This exercise finds the biaxial strain in the (001) plane giving ZrTiPb2O6 (I4/m) a mean nearest-neighbour distance of 2.0972 Å, within 0.0010 Å. All runs are PBEsol calculations in Quantum ESPRESSO. The calculations can be set up for the following settings and no others: -1.5, 0, +1.5 and +3 %.

A first run at 0 % returns 2.1097 Å. So far the result is too high. We know that stretching a crystal usually moves its atoms apart. This points to -1.5 % as the next setting, which gives 2.0966 Å. This falls within the tolerance. The search is complete after two runs.